### Looking through crystals with the half-Heusler structure for a target density of states near the Fermi level

You wanted to know which of the 10 crystals with the half-Heusler structure has a density of states near the Fermi level of 0.424 states/eV per atom, within 0.030 states/eV per atom. Since the density of states near the Fermi level has to be calculated for one candidate at a time, I ran them one after another with PBEsol in SIESTA 5.4.2. The table below lists the mean nearest-neighbour distance of each candidate, taken from earlier calculations.

| candidate | mean nearest-neighbour distance (Å) |
|---|---|
| InAuSn | 2.8708 |
| NiPdSi | 2.3725 |
| InNiSn | 2.6664 |
| HfCoSi | 2.4816 |
| TiNiSb | 2.5505 |
| VPtSi | 2.5005 |
| NiMoSi | 2.4036 |
| MgPtSb | 2.7296 |
| MgInSb | 3.0509 |
| CaHgBi | 3.0894 |

The choice was guided by earlier results for crystals with the half-Heusler structure, where those with a larger mean nearest-neighbour distance mostly have a lower density of states near the Fermi level.

For VPtSi, the first one I calculated, the result was 0.803 states/eV per atom.

Since the result was above the target, I moved to MgPtSb, with a larger mean nearest-neighbour distance of 2.7296 Å, and got 0.413 states/eV per atom.

That makes this crystal the one being looked for, and the search stops here.